Calculations with PET-OMat-S in UPET 0.3.1 were used to determine the strain along [001] under uniaxial stress for which BaSrTi2O6 (Fm-3m) reaches a volume per atom of 12.802 Å³, within 0.010 Å³. Calculations are available only at -1.6, -0.8, 0, +0.8 and +1.6 %, so the answer is limited to these settings.

At 0 %, the starting point, the result is 12.703 Å³. So far the result is too low. Because stretching a crystal usually gives it more volume, the search continued with +0.8 % and obtained 12.753 Å³.

From a straight line through the two latest points, the target should lie at about +1.58 %. The closest setting, +1.6 %, gives 12.803 Å³. That is close enough to the target, 12.802 Å³, and the search stops here after three runs.

The table below lists all runs described above, in the order in which they were made.

| strain (%) | volume per atom (Å³) |
|---|---|
| 0 | 12.703 |
| 0.8 | 12.753 |
| 1.6 | 12.803 |